Calculations with r2SCAN in GPAW are used to find at which strain along [0001] under uniaxial stress the uniaxial stress of CrSi2 (P6_422) equals -5.2 GPa, within 1.0 GPa. Calculations are available only at -2.4, -1.2, +1.2 and +2.4 %.

The search begins at +1.2 %, which gives 4.6 GPa. The value found up to this point is too high. More stretching needs more tensile stress, so the search moves to -2.4 %, where the result is -10.6 GPa.

The last two runs, joined by a straight line, point to about -1.1 %. The nearest setting on offer is -1.2 %. It gives -5.1 GPa. The result is within the tolerance, and with that the search is complete after three runs.